### The density of crystals of three elements and the search for a target value

The question was which of 8 crystals of three elements would reach a density of 2.7 g/cm³, to within 0.1 g/cm³. To answer it, the density was calculated for one candidate after another with PBE, using VASP 6.6.1.

The known mean atomic mass of the candidates is listed in the next table.

```
candidate         structure  mean atomic mass (u)
BaMoC2               P4/mmm                  64.3
HoHgBr4               F-43m                 114.2
Mg5SnN2              P4/mmm                  33.5
Pb3TeSe2             I4/mmm                 151.2
CaTeI3                 P6mm                 109.7
Ba2ZrO3              P6/mmm                  69.0
AlBO2                    Cc                  17.4
NaCdI3     cubic perovskite                 103.2
```

Earlier results showed a trend for crystals of three elements: those with a higher mean atomic mass mostly had a higher density. This guided which candidate was tried.

The first candidate was Pb3TeSe2, with a calculated density of 7.8 g/cm³. This was too high, so a crystal with a lower mean atomic mass was chosen next: AlBO2, whose mean atomic mass was 17.4 u. It gave 2.7 g/cm³. This identified the crystal that had been sought, so no more candidates were checked.